Finding the biaxial strain in the (001) plane that gives SrCu2O2 (I4_1/amd) a desired density

The question addressed here is at which biaxial strain in the (001) plane the density of SrCu2O2 (I4_1/amd) reaches 5.38 g/cm³, within 0.01 g/cm³, and it is answered by MACE-MPA-0 calculations in MACE 0.3.16. Calculations are available only at -1.6, -0.8, 0, +0.8 and +1.6 %, so the answer can be given only in terms of these settings.

A first calculation at 0 % gives a value of 5.43 g/cm³.
The value obtained so far is too high, and since stretching a crystal usually lowers its density, the next run was placed at +1.6 %, which gave 5.32 g/cm³.
Drawing a straight line through the two most recent runs places the target at roughly +0.73 %, so the next run is made at the nearest available setting, +0.8 %, and gives 5.38 g/cm³.
The result is thus within the tolerance, which concludes the search after three runs.